The task is to find the biaxial strain in the (001) plane that gives Fe2Ni3Pt3 (C2/m) a density of 13.675 g/cm³, to within 0.020 g/cm³. The density is calculated with MACE-MPA-0 in MACE. The settings open to calculation are -1, 0, +1 and +2 %.

Starting at +2 %, we obtain 13.361 g/cm³. At this stage the value is too low. Because stretching a crystal usually lowers its density, the search moves to 0 %. The result is 13.666 g/cm³. This meets the target of 13.675 g/cm³ within the tolerance. The search stops after two runs.